### Screening crystals of space group P1 by transverse speed of sound

The task was to find, among 12 crystals of space group P1, one whose transverse speed of sound was 2.50 km/s within 0.10 km/s. Candidates were calculated one at a time with SevenNet-l3i5 in SevenNet.

Below is the mean atomic mass of each candidate, which was known before the search.

| candidate | mean atomic mass (u) |
|---|---|
| YScIn2N4 | 52.44 |
| SiGe3N4O2 | 33.40 |
| NaLi3B4O8 | 13.44 |
| La9Pd4Pt2 | 137.74 |
| Ga2In2SbN3 | 66.61 |
| La9Pd2Pt4 | 149.56 |
| Al3Ga5Te2Se2S4 | 60.68 |
| Li4Al3GaO8 | 19.15 |
| Na3LiB4O8 | 15.45 |
| Cd2Ge2Bi2AsP | 111.74 |
| Cd4SiGe3As4P4 | 69.95 |
| Zr3HfO8 | 48.35 |

In earlier results for crystals of space group P1, the transverse speed of sound was mostly lower when the mean atomic mass was higher. The candidates were chosen with this in mind.

The first candidate was Al3Ga5Te2Se2S4, with a transverse speed of sound of 1.82 km/s. Since the result was too low, we chose SiGe3N4O2, with a lower mean atomic mass of 33.40 u. It gave 3.91 km/s. From a straight line through the two latest results, the target lay near a mean atomic mass of 51.80 u. We took YScIn2N4, at 52.44 u, and obtained 3.57 km/s. The search ended without a match. Going by the results so far and the rule that guided the search, the wanted crystal should have had a mean atomic mass between 52.44 u and 60.68 u, but none of the untried candidates fell in that range. The closest result was that of Al3Ga5Te2Se2S4, at 1.82 km/s.